This section determines the pressure for which ZnO (wurtzite) has a density of 5.873 g/cm³, with a tolerance of 0.010 g/cm³. The calculations were done with GPAW 26.7.0 at the PBEsol level. Runs are limited to 0, 2, 4, 6 and 8 GPa.

The search starts at 0 GPa, with a result of 5.727 g/cm³. So far the value is too low. It is known that pressure raises the density. The next setting is therefore 2 GPa, which gives 5.804 g/cm³. A linear estimate from the last two points puts the target near 3.8 GPa. The run at 4 GPa, the closest available setting, gives 5.878 g/cm³. The deviation from the target is within the tolerance, which ends the search.